Calculations with PET-OMat-S in UPET were used to find which of 13 crystals that contain iodine has a formation energy of −1.06 eV/atom, within 0.04 eV/atom. We calculated one candidate at a time. Previous calculations give the mean nearest-neighbour distance of all candidates. They are summarised in the table that follows.

```
candidate	mean nearest-neighbour distance (Å)
Cd2CuAg3I8 (C2)	2.776
Y3Si2I (P-3m1)	2.921
Cs2SnI6 (Fm-3m)	3.213
TlGeI3 (R3m)	2.910
CrCuAsI (R3m)	2.450
Cd4P6ICl (C2)	2.452
Cs2MnCoI6 (P-3m1)	3.090
ZnHgBiI (P3m1)	2.806
K2SnI6 (P2_1/c)	3.074
CsPbI3 (P4/mbm)	3.383
NaBiPI (R3m)	2.957
Ti2PI (P-6m2)	2.600
CaPI (Fmmm)	2.748
```

The search is guided by a trend seen in earlier results for crystals that contain iodine. In these, a larger mean nearest-neighbour distance is mostly accompanied by a lower formation energy.

The first candidate was TlGeI3, with a formation energy of −0.56 eV/atom. With the result above the target, we turned to Cs2SnI6, whose mean nearest-neighbour distance of 3.213 Å is larger. It yielded −1.06 eV/atom. It is therefore the crystal that was looked for. The search required two runs.